Selecting among crystals of space group P-6m2 that contain molybdenum by maximum zone-centre phonon frequency without LO shift

Among 12 crystals of space group P-6m2 that contain molybdenum, we want the one whose maximum zone-centre phonon frequency without LO shift lies within 20.0 cm⁻¹ of 201.4 cm⁻¹. We calculate the maximum zone-centre phonon frequency without LO shift for one candidate at a time with PET-OMat-S, using UPET 0.3.1. The table below gives the known mean atomic mass of each candidate.

<table>
<tr><th>candidate</th><th>mean atomic mass (u)</th></tr>
<tr><td>RuMoN2</td><td>56.26</td></tr>
<tr><td>Ni2CuMo</td><td>69.22</td></tr>
<tr><td>Ru6WMo</td><td>110.78</td></tr>
<tr><td>RuMo2N3</td><td>55.83</td></tr>
<tr><td>Ti2MoSiC2</td><td>40.63</td></tr>
<tr><td>ZrTiMoC</td><td>61.76</td></tr>
<tr><td>TiMoSi2</td><td>50.00</td></tr>
<tr><td>CrMoCN</td><td>43.49</td></tr>
<tr><td>NiRu2Mo</td><td>89.20</td></tr>
<tr><td>VCo2MoAs4</td><td>70.56</td></tr>
<tr><td>WMoSb2</td><td>130.83</td></tr>
<tr><td>NbMo3N4</td><td>54.60</td></tr>
</table>

Among crystals of space group P-6m2 that contain molybdenum, a higher mean atomic mass has mostly gone with a lower maximum zone-centre phonon frequency without LO shift in earlier results, and this guides which candidate to try next.

1. Starting with Ni2CuMo, we obtain 274.0 cm⁻¹.
2. Too high. We move to a crystal with a higher mean atomic mass, namely VCo2MoAs4 (70.56 u), which gives 296.0 cm⁻¹.
3. The rule of thumb failed for VCo2MoAs4, whose result moved away from the target. Mean atomic mass is only part of the picture, and the search goes on. Since the value is too high, the next choice is NiRu2Mo, whose mean atomic mass of 89.20 u is higher. It yields 232.2 cm⁻¹.
4. To bring the value down toward the target, we try a higher mean atomic mass. Ru6WMo, at 110.78 u, gives 214.8 cm⁻¹.

This crystal falls within the tolerance of the target, so the search ends with it.